At which pressure does the band gap of CdTiO3 (R-3) reach 2.92 eV, within 0.01 eV? This is determined by calculations with LDA in Quantum ESPRESSO 7.5. The crystal structures had been relaxed beforehand with r2SCAN. Only the settings 0, 2, 4, 6 and 8 GPa are available for calculation.

The first run is made at 0 GPa. Result: 2.88 eV.

The first run was made at an end of the available range and gave a value that was too low, so only settings on one side remain. 4 GPa was run next and gave 2.94 eV.

The last two runs, joined by a straight line, put the target near 2.7 GPa. At 2 GPa, the nearest available setting, 2.92 eV is obtained.

The result lies within the tolerance of the target, so the search was ended after three runs.